This search asks which of 11 films with (110) faces has an ionisation energy of 6.14 eV, within 0.10 eV. We calculate the ionisation energy with PBE0@PBE in GPAW, one candidate at a time. All structures use geometries that LDA relaxed beforehand. Earlier calculations give the band gap of each candidate, listed below.

| candidate | crystal structure | film | band gap (eV) |
|---|---|---|---|
| CsRb2Cl3(110) | – | 8 Å, Rb at the surface | 6.272 |
| CaF2(110) | fluorite | 15.1 Å | 8.385 |
| SiO2(110) | – | 12 Å, O at the surface | 6.593 |
| In5Sb3P2(110) | – | 11 Å, P at the surface | 1.444 |
| CsCl(110) | – | 8 Å, Cs at the surface | 6.320 |
| SiS2(110) | I-42d | 5.7 Å | 3.928 |
| In5Sb3As2(110) | – | 11 Å, As at the surface | 1.590 |
| Ta2O5(110) | Cmmm | 11.0 Å | 4.980 |
| InSb(110) | – | 9 Å, Sb at the surface | 1.916 |
| CsTl2Cl3(110) | – | 8 Å, Tl at the surface | 4.103 |
| SiC(110) | zinc blende | 7.7 Å, H-capped | 3.663 |

The search draws on a trend from earlier results: films with (110) faces with a larger band gap mostly have a higher ionisation energy.

Ta2O5(110) comes first and gives an ionisation energy of 8.08 eV. Since the value is too high, we move to a smaller band gap and calculate InSb(110) (1.916 eV), which yields 5.16 eV. A linear estimate through the last two results gives a band gap of about 2.944 eV for the target. SiC(110), at 3.663 eV, comes closest among those left and yields 6.11 eV. With this result inside the tolerance, the search is complete.